## Which of the films with (11-20) faces has the wanted ionisation energy?

Using revPBE in GPAW 26.7.0, we calculate the ionisation energy of 13 films with (11-20) faces one at a time until one comes to 5.8 eV, within 0.1 eV. The crystal structures had been relaxed with PBE before these calculations.

The table below gives the band gap for each candidate, as obtained in earlier calculations.

| candidate | crystal structure | film | band gap (eV) |
|---|---|---|---|
| ZnCdTe2(11-20) | R3m | 9.0 Å | 1.654 |
| GaInAsP(11-20) | R3m | 8.3 Å | 1.282 |
| AlInSbP(11-20) | R3m | 8.5 Å | 0.955 |
| BaSrF4(11-20) | R-3m | 8.6 Å | 5.403 |
| InBP2(11-20) | R3m | 7.4 Å | 0.616 |
| Cd2SeS(11-20) | R-3m | 7.9 Å | 0.332 |
| NaBiSeS(11-20) | R3m | 4.1 Å | 2.151 |
| AlGaAsN(11-20) | R3m | 3.5 Å | 2.227 |
| BeTe(11-20) | wurtzite | 14.0 Å | 3.381 |
| MgSnBi2(11-20) | R3m | 4.8 Å | 0.671 |
| Cs2O(11-20) | R-3m | 10.7 Å | 0.619 |
| KNaCl2(11-20) | R-3m | 10.6 Å | 4.296 |
| BN(11-20) | wurtzite | 7.7 Å | 4.021 |

Previous results for films with (11-20) faces point to a simple trend, in which those with a larger band gap mostly also have a higher ionisation energy. The choice of candidates follows this trend.

Our first choice is BaSrF4(11-20). Its ionisation energy is 6.3 eV. To bring the result down, we choose KNaCl2(11-20), whose band gap is smaller at 4.296 eV. The calculation gives 5.8 eV. This is the crystal we were looking for, and the search ends here.